**Screening crystals of space group R-3m by transverse speed of sound**

The task is to find, among 11 crystals of space group R-3m, one with a transverse speed of sound of 7.265 km/s, to within 0.200 km/s. Each candidate needs its own PBE calculation in VASP 6.6.1.

The following table shows, for each candidate, the mean nearest-neighbour distance that earlier calculations report.

```
candidate  mean nearest-neighbour distance (Å)
YAlN2                                     2.22
Hg2SeS                                    2.83
Cs2Al2SO3                                 2.26
Zr3PtS8                                   2.50
TiAlC2                                    2.15
Ti2NbB6                                   1.97
SnPbTe2                                   3.23
LiTlF4                                    2.07
Sr2NF                                     2.64
AlAg                                      2.81
BP                                        1.87
```

Earlier results for crystals of space group R-3m show that a larger mean nearest-neighbour distance mostly goes with a lower transverse speed of sound. We use this to choose the next candidate.

You start with LiTlF4, which gives 1.608 km/s.

The value is too low. Next is BP, whose mean nearest-neighbour distance of 1.87 Å is smaller, and the result is 7.331 km/s.

The value is close enough to 7.265 km/s, so this crystal is the answer.